Here we search for the biaxial strain in the (0001) plane that gives AlBN2 (R3m) a density of 3.221 g/cm³, to within 0.010 g/cm³. The calculations are done with PBEsol, using VASP 6.6.1. Only the following settings are open to us for calculations: -2, -1, 0, +1 and +2 %. Any answer must come from one of these.

To start, we run the calculation at 0 %. It gives 3.333 g/cm³.

The value so far is too high. We know that stretching a crystal usually lowers its density, so the next setting should lie on the side this points to. We try +1 %, which gives 3.277 g/cm³.

A linear estimate from the last two runs puts the target at about +2.0 %. The nearest setting we can use is +2 %, which gives 3.222 g/cm³.

That result lies within the tolerance, and we can stop here. The search took three runs.